At which biaxial strain in the (001) plane does the mean nearest-neighbour distance of Ta2OsMo (Heusler) come to 2.7399 Å, to within 0.0040 Å? Calculations with PBEsol in GPAW 26.7.0 are used to find out. Calculations are available only at the following settings: -1.5, 0, +1.5 and +3 %.

At 0 %, the calculated value is 2.7471 Å.

So far the value is too high. It is known that stretching a crystal usually moves its atoms apart. The next setting is therefore -1.5 %, which gives 2.7290 Å.

The search ends without a match. Between the adjacent settings -1.5 % and 0 % the result crosses the target of 2.7399 Å, yet both results lie outside the tolerance. Best result: 2.7471 Å, at 0 %. Estimated setting for 2.7399 Å by linear interpolation: about -0.6 %.